Finding the volume per atom at which YSe2 (fluorite) reaches a target pressure

At which volume per atom does the pressure of YSe2 (fluorite) come to 1.3 GPa, within 0.1 GPa? This is determined with PBE in the unnamed plane-wave code. Calculations are available only at 25.813, 26.351, 26.889 and 26.978 Å³.

The calculation at 26.978 Å³ comes first and gives -0.2 GPa.
The result is too low. It is known that a smaller volume means a higher pressure, which points to 26.351 Å³. The run at 26.351 Å³ gives 1.3 GPa.
This lies within tolerance, so the search stops after two runs.